### A search through crystals of space group Pm for a wanted value of density

Among 8 crystals of space group Pm, one with a density of 5.856 g/cm³, within 0.100 g/cm³, is to be found. Candidates are calculated one by one with PET-OMat-S in UPET 0.3.1.

The mean atomic mass is already known for every candidate, as listed below.

```
candidate,mean atomic mass (u)
Nb3VB4,46.6
Co2PdIrSi4,66.1
CoRu3Si4,59.3
Li3PdPt6,129.8
TaNbTe5,130.3
Co2Ni2SiGe3,60.2
ZrSiC2,35.8
Al3InN4,31.5
```

We can be guided by a trend seen before in crystals of space group Pm: those with a higher mean atomic mass mostly have a higher density.

We start with Co2Ni2SiGe3. The calculation gives 7.647 g/cm³. Since the value is too high, we look for a lower mean atomic mass. Al3InN4, at 31.5 u, gives 4.408 g/cm³. The linear estimate from the last two results is a mean atomic mass of about 44.3 u. We take Nb3VB4, whose mean atomic mass of 46.6 u is nearest, and obtain 7.018 g/cm³. A straight line through the last two results puts the target at a mean atomic mass of about 39.9 u. Of the remaining crystals, ZrSiC2 comes nearest (35.8 u), and it gives 4.941 g/cm³. The last step is to compare the remaining candidates with the range the search now calls for. By the search rule and the results so far, a mean atomic mass between 35.8 u and 46.6 u is needed to reach 5.856 g/cm³. None of the untried candidates has one. With four runs made in total, the search ends, and the closest result belongs to ZrSiC2, with 4.941 g/cm³.